We sought, among 12 films with (11-20) faces, a crystal with a surface energy of 1.2 J/m² to within 0.1 J/m². Candidates were calculated one after another with HSE06 using the unnamed code. For each candidate, the mean nearest-neighbour distance is already available from earlier calculations and is given in the table below.

```
candidate           crystal structure    film  mean nearest-neighbour distance (Å)
ZrGe2O6(11-20)                  P-31m   9.8 Å                               1.8629
Mg2Zn3TeSe4(11-20)                R3m   8.2 Å                               2.4728
ScInS2(11-20)                P6_3/mmc   5.5 Å                               2.5770
ZnInAsTe(11-20)                   R3m   6.4 Å                               2.5362
InHgPSe(11-20)                    R3m   6.3 Å                               2.5205
MgTe(11-20)                 NiAs type  10.5 Å                               2.8549
In2O3(11-20)                     R-3c  11.0 Å                               2.0923
ZnAlPS(11-20)                     R3m   5.7 Å                               2.2863
ZnSe(11-20)                       R3m   4.0 Å                               2.3805
La2MgMnO6(11-20)                  R-3   8.2 Å                               1.9683
Sr2ScBiO6(11-20)                  R-3   5.8 Å                               2.0781
Ca2SF2(11-20)                   P-3m1   9.7 Å                               2.3855
```

Earlier results for films with (11-20) faces show that those with a larger mean nearest-neighbour distance mostly have a lower surface energy. This trend was used to guide the choice among the candidates.

We began with ZnInAsTe(11-20), for which the surface energy is 0.4 J/m².

As the result falls short of the target, we turned to a crystal with a smaller mean nearest-neighbour distance, namely La2MgMnO6(11-20) (1.9683 Å), which yields 1.2 J/m².

The result lies within the tolerance, and this crystal is therefore the one sought.